Among 9 crystals of space group P3m1, the one with a longitudinal speed of sound of 5.53 km/s, within 0.10 km/s, was sought. The longitudinal speed of sound was calculated for one candidate at a time with SevenNet-0 in SevenNet.

The candidates are listed below together with their volume per atom, as determined in earlier calculations.

| candidate | volume per atom (Å³) |
|---|---|
| HfWC | 14.3 |
| Cd3HgSeS3 | 27.3 |
| ScGa2InO6 | 12.0 |
| TiWC | 13.0 |
| InCoCu | 14.9 |
| Ta2NbCN2 | 11.3 |
| Al2GaAs3 | 23.6 |
| Zr4Hf2CN5 | 12.2 |
| NaAlTe2 | 35.5 |

For crystals of space group P3m1, earlier results indicate that the longitudinal speed of sound is mostly lower where the volume per atom is larger. This was taken into account when the candidates were chosen.

For HfWC, the first candidate, the calculation gave 4.92 km/s. A crystal with a smaller volume per atom was needed after this low value, and ScGa2InO6, at 12.0 Å³, was calculated, giving 6.45 km/s. By a linear estimate from the two latest results, the target corresponds to a volume per atom of about 13.4 Å³. The closest remaining candidate, TiWC at 13.0 Å³, yielded 5.80 km/s. A volume per atom between 13.0 Å³ and 14.3 Å³ was indicated for the wanted crystal by the results obtained so far and by the rule that guided the search. No remaining candidate has a volume per atom within that range, and the search was concluded with no crystal found after three runs. The closest value among the crystals examined was 5.80 km/s, for TiWC.